# Matching a wanted band gap among crystals that contain tellurium

The question is which of 15 crystals that contain tellurium has a band gap of 1.64 eV, within 0.07 eV. The band gap is calculated with PBE in ABINIT 10.8.3, for one candidate at a time. The structures used here come from an earlier relaxation with PBEsol. The candidates and their known values of mean atomic mass are shown below.

| candidate | structure | mean atomic mass (u) |
|---|---|---|
| HgCdTe2 | I-42d | 142.05 |
| Hg2TeSe | P3m1 | 151.94 |
| Cs2HgTeS | Pmc2_1 | 125.21 |
| Be4TeSe3 | P-43m | 50.07 |
| Ga2Te5 | I4/m | 111.06 |
| Cd2TeSe | P3m1 | 107.85 |
| CdTe | wurtzite | 120.00 |
| Mg2TeS | P3m1 | 52.07 |
| CdPbTeSe | P3m1 | 131.55 |
| PtSnTe4 | P2/m | 137.36 |
| Sc6VTe2 | P-62m | 63.99 |
| NaLiIn2Te4 | I422 | 96.25 |
| AuSbTe2 | R3m | 143.48 |
| Zn2TeSe | P3m1 | 84.33 |
| Al2Te3 | R3 | 87.35 |

The choice is guided by earlier results. For crystals that contain tellurium, those with a higher mean atomic mass mostly show a smaller band gap.

The search starts with Al2Te3. It gives 0.72 eV. This lies below the target. A crystal with a lower mean atomic mass is tried next: Be4TeSe3, at 50.07 u. The result is 2.00 eV. A straight line through the last two results puts the target at a mean atomic mass of about 60.55 u. Of the candidates left, Sc6VTe2 comes nearest, at 63.99 u. It gives 0.00 eV. On a straight line through the last two points, the target lies at a mean atomic mass of about 52.58 u. Mg2TeS, with 52.07 u, is nearest among those left. Its result is 1.64 eV. This crystal is the one sought. The search took four runs.